At which strain along [010] under uniaxial stress does W7Mo (C2/m) reach a transverse strain of -0.295 %, within 0.060 %? We answer this with SevenNet-l3i5 calculations in SevenNet. We can run at -1.6, -0.8, +0.8 and +1.6 % only.

At -1.6 %, the first result is 0.617 %.

Next comes -0.8 %, chosen because a crystal that is stretched in one direction usually shrinks across it and the value so far is too high. This run gives 0.305 %.

A straight line through the last two runs reaches the target at about +0.74 %. The nearest available setting is +0.8 %, which gives -0.298 %.

This lies within the tolerance of the target, so the search ends after three runs.